A step-by-step search among point defects in crystals that contain selenium for a target change in volume per atom

Here is our question. Which of 10 point defects in crystals that contain selenium has a change in volume per atom of −0.96 %, within 0.10 %? We calculate the change in volume per atom for one candidate at a time, using LDA in the unnamed plane-wave code. We already know the distance to the site's neighbours for every candidate from earlier calculations. Here they are.

| candidate | crystal structure | defect | mean distance to neighbours (Å) |
|---|---|---|---|
| Fe3Ni3Se8 | C2/m | Co-doped, cell of 28 atoms | 2.40 |
| GeSnSeS3 | C2/m | Cl-doped, cell of 24 atoms | 2.73 |
| MoSe2 | P6_3/mmc | Te-doped, cell of 24 atoms | 2.68 |
| Cu2SeO | C2 | P-doped, cell of 32 atoms | 2.24 |
| Mg2SeS | C2/m | P-doped, −2.4% biaxial strain in the (11-20) plane, cell of 36 atoms | 2.58 |
| In4SeS5 | C2 | Ge-doped, cell of 40 atoms | 2.54 |
| Hg6TeSe3S2 | P3m1 | Br-doped, cell of 48 atoms | 2.91 |
| GaCuTeSe | I2_12_12_1 | P-doped, cell of 32 atoms | 2.26 |
| Ti2Se3S | P3m1 | Te-doped, cell of 24 atoms | 2.72 |
| Mg3Cd5Te6Se2 | R3m | As-doped, cell of 48 atoms | 2.54 |

For point defects in crystals that contain selenium, a larger distance to the site's neighbours mostly goes with a larger change in volume per atom. Earlier results show this. It helps us pick the next candidate.

Let us begin with Te-doped Ti2Se3S. Its change in volume per atom is 1.79 %.

The target is lower than this. We move to a crystal with a smaller distance to the site's neighbours. That is P-doped Cu2SeO, at 2.24 Å. The result is −1.20 %.

A straight line through the last two results puts the target at a distance to the site's neighbours of about 2.28 Å. Of the remaining candidates, P-doped GaCuTeSe comes nearest (2.26 Å), and it gives −1.02 %.

So this crystal matches the target of −0.96 %. We can stop the search now.